## Search over biaxial strain in the (0001) plane for a chosen volume per atom in AlNi (R-3m)

This section records a search for the biaxial strain in the (0001) plane that brings the volume per atom of AlNi (R-3m) to 13.155 Å³, with a tolerance of 0.030 Å³. All runs use SevenNet-l3i5 in SevenNet. Calculations are available only at the following settings: 0, +1.5, +3 and +4.5 %.

A first calculation at 0 % gives 12.523 Å³. It is known that stretching a crystal usually gives it more volume. With the current value too low, the next run therefore uses +3 % and returns 12.972 Å³.

Drawing a straight line through the last two results gives about +4.2 % for the target. The run is made at +4.5 %, the nearest available setting, and yields 13.164 Å³. The result agrees with the target of 13.155 Å³ within the tolerance, so the search stops here.

The table below lists every run described above, in the order in which it was carried out.

| strain (%) | volume per atom (Å³) |
|---|---|
| 0 | 12.523 |
| 3 | 12.972 |
| 4.5 | 13.164 |